Pressure and the change in volume per atom of ReWS4 (P-6m2)

For ReWS4 (P-6m2), the pressure is sought at which the change in volume per atom equals -3.3 %, with a tolerance of 0.3 %. The values are obtained from calculations with rev-vdW-DF2 in VASP. Calculations can be performed only at the following settings: 1.5, 3, 4.5 and 6 GPa.

The first run, at 4.5 GPa, gives -7.4 %. As the value is too low and the direction of change is not yet known, a second run at 6 GPa is performed, with a result of -9.0 %. The last two runs, joined by a straight line, indicate the target at roughly 0.7 GPa. The closest setting that can be used is 1.5 GPa, where the result is -3.3 %. This value lies within the tolerance, and the search concludes.